To see where the ionisation energy of GaInAsP (R3m) comes to 5.03 eV within 0.02 eV, I varied the thickness of a film with (11-20) faces and calculated each case with PBE in VASP. I can't choose the setting freely. The runs can be done at 4.1, 6.2, 8.3 and 10.3 Å and at no other values.

The first calculation was at 6.2 Å. It came out at 5.12 eV. The value was above the target. Since a single run doesn't show the direction, I made a second one at 10.3 Å, which gave 5.02 eV. That falls within the tolerance, so I did not need further runs. It took two runs in all.